Out of 11 crystals that contain yttrium, which has a Young's modulus of 82.7 GPa, within 10.0 GPa? I computed candidates one after another with PET-MAD-S 1.6 in UPET. Each candidate's mean nearest-neighbour distance, from earlier calculations:

```
candidate         mean nearest-neighbour distance (Å)
YAlIn2N4 (P3m1)                                 2.067
YAlIn2 (P4/mmm)                                 3.153
YZnAgP2 (P3m1)                                  2.578
YBi3Cl12 (Im-3m)                                2.671
YSc2InN4 (I-4m2)                                2.260
YAlN2 (P4/mmm)                                  2.288
Y3AlCdS7 (P6_3)                                 2.504
Y2Hf3PC4 (R3m)                                  2.383
YSb (rock salt)                                 3.101
YAlIn2N4 (Cm)                                   2.040
Y4PS3 (Pm-3m)                                   2.781
```

Among crystals that contain yttrium, those with a larger mean nearest-neighbour distance have mostly had a lower Young's modulus in earlier results. That guides which candidate to try.

First up: YAlN2, giving 330.4 GPa. Too high. A larger mean nearest-neighbour distance should help, so YSb (3.101 Å) comes next and yields 89.5 GPa. It matches 82.7 GPa, which ends the search after two runs.